This section looks for the biaxial strain in the (001) plane at which the effective electron mass of Mg2TiO4 (Imma) is 1.528 mₑ, within 0.020 mₑ. All runs use PBEsol in VASP 6.6.1. Calculations can be carried out only at the following settings: -1.5, 0, +1.5 and +3 %.

At +3 %, the first run gives 1.628 mₑ. With the first run at the end of the available range and its result too high, all remaining candidates lie on one side. 0 % is tried next and gives 1.426 mₑ.

Next, a linear estimate through the last two runs gives about +1.5 %, so the run is made at +1.5 %, the nearest available. It gives 1.527 mₑ. The search is complete, since this value is within the tolerance.